Finding a target maximum atomic spin moment in crystals that contain strontium

The task is to find, among 8 crystals that contain strontium, a crystal with a maximum atomic spin moment of 2.8 μB, give or take 0.1 μB. We compute the candidates one by one with AM05 in SIESTA. Before the calculations, the structures were relaxed with PBEsol. Earlier calculations provide the following values of density of states near the Fermi level for the candidates.

```
candidate          DOS within 0.2 eV of the Fermi level (states/eV per atom)
SrRuO3 (I4/mcm)                                                        0.675
SrCaRu2O6 (Amm2)                                                       0.675
Sr2CdOsO6 (Fm-3m)                                                      0.409
BaSrRu2O6 (Imm2)                                                       0.752
Sr2HgOsO6 (Fm-3m)                                                      0.440
Sr2MnBiO6 (Fm-3m)                                                      0.144
Sr2VO4 (I4/mmm)                                                        0.320
Sr2ZrRuO6 (I4/m)                                                       0.281
```

For crystals that contain strontium, those with a higher density of states near the Fermi level mostly have a smaller maximum atomic spin moment. We use this to choose the next candidate.

The first candidate is SrRuO3. Its maximum atomic spin moment comes out as 0.9 μB.

Since the result is too low, the next candidate has a lower density of states near the Fermi level: Sr2MnBiO6, at 0.144 states/eV per atom, giving 2.8 μB.

That is the crystal we were after. The search ends.